# A crystal with a chosen mean nearest-neighbour distance among crystals that contain tin

Using PBE+D3(BJ) in CP2K 2026.2, the mean nearest-neighbour distance was calculated for one candidate at a time, to find which of 10 crystals that contain tin reaches 3.215 Å, within 0.040 Å. The mean atomic mass of every candidate is already known and is listed below.

| candidate | mean atomic mass (u) |
|---|---|
| SnS2 (Fd-3m) | 61 |
| CuSnO2 (P4mm) | 54 |
| CuSnPF (P4/mmm) | 58 |
| SnSiO4 (P2) | 35 |
| SnPbNCl (R3m) | 94 |
| RbSnIBr2 (P4/mmm) | 98 |
| GeSnSe4 (I-4) | 85 |
| SnS2 (I-42d) | 61 |
| LaSn2 (Cmmm) | 125 |
| Sr4Sn2BiSbP4 (I4mm) | 87 |

The choice is guided by earlier results for crystals that contain tin. In these, crystals with a higher mean atomic mass mostly also have a larger mean nearest-neighbour distance.

The first candidate is RbSnIBr2, whose mean nearest-neighbour distance comes out at 3.174 Å.

Too low, so we looked for a higher mean atomic mass. The choice is LaSn2, whose mean atomic mass is 125 u, and the result is 3.223 Å.

So this is the crystal we were after, and no further candidates need checking.